Mean nearest-neighbour distance of Al2Ga2Sb3P (Amm2) as a function of pressure

Here the mean nearest-neighbour distance of Al2Ga2Sb3P (Amm2) should come out at 2.5220 Å, within 0.0010 Å. The unknown is the pressure. We search for it with PET-MAD-S 1.6 runs in UPET. Calculations can be run at 0, 0.5, 1 and 1.5 GPa, and at no other setting.

Run one, at 0 GPa, returns 2.5293 Å. The current value is too high. It is known that pressure usually brings the atoms closer together. This points towards 0.5 GPa, which gives 2.5220 Å. That lies within the tolerance. The search is complete after two runs.